For GaAlN2 (P3m1), the pressure giving a minimum direct gap of 4.206 eV within 0.010 eV is located with HSE06@PBE calculations in GPAW. The crystal structures were relaxed with PBEsol before these calculations. Results can be obtained at 0, 2.5, 5 and 7.5 GPa and at no intermediate or additional settings.

At 0 GPa, a value of 4.106 eV is obtained. With the end of the range already tried and found too low, the remaining settings all lay on one side. Of these, 5 GPa was chosen next. It gave 4.310 eV. The linear estimate based on the last two runs is 2.5 GPa. Taking the nearest available setting, 2.5 GPa, yields 4.210 eV. Since the target is reached within the tolerance, the search is complete.